We wish to determine the thickness of a film with (10-10) faces that brings the minimum direct gap of GaAs (wurtzite) to 1.16 eV, to within 0.05 eV. The calculations are made in VASP with PBE. The crystal structures used here had previously been relaxed with PBEsol. The available settings are limited to 3.5, 6.9, 10.4 and 13.8 Å, and the answer must be sought among these.

We begin at 3.5 Å and obtain 1.86 eV. Since the first run sat at the edge of the available settings and its value was too high, the remaining settings all lie on one side. Of these, 10.4 Å is tried next and gives 0.98 eV. The target lies between the results at 3.5 Å and 10.4 Å, so we next try 6.9 Å, which lies between them. It gives 1.15 eV. Since this value is close enough to the target of 1.16 eV, the search is complete. It took three runs.